### The change in volume per atom of point defects in crystals that contain bismuth and the search for a target value

Among 8 point defects in crystals that contain bismuth, we look for one whose change in volume per atom comes to -1.21 %, with a tolerance of 0.08 %. We compute the change in volume per atom candidate by candidate, using PBE+D3(BJ) in VASP.

Earlier calculations give the distance to the site's neighbours of each candidate, as listed below.

```
candidate,crystal structure,defect,mean distance to neighbours (Å)
BiTe,P-3m1,"Br-doped, cell of 36 atoms",3.130
CuBiSCl2,Cmcm,16.7% Zr,2.683
Bi3TeSe2,P-3m1,8.33% P,2.744
BiSbTe2S,R3m,14.3% Pb,2.874
MnBi2Te4,R-3m,"Pb-doped, cell of 28 atoms",3.128
VBiS4,P-6m2,"Pb-doped, cell of 24 atoms",2.692
BiSb3Se6,R3m,4.17% P,2.720
BiSCl,Pnma,"As-doped, cell of 24 atoms",2.813
```

Among point defects in crystals that contain bismuth, a larger distance to the site's neighbours mostly goes with a larger change in volume per atom, according to earlier results. This guides which candidate I pick next.

1. The search opens with BiSbTe2S with 14.3% Pb, which gives 0.19 %.
2. Because the result is too high, we move to a smaller distance to the site's neighbours and choose Bi3TeSe2 with 8.33% P (2.744 Å). Its result is -1.24 %.

This matches -1.21 % within the tolerance, so the search ends here after two runs.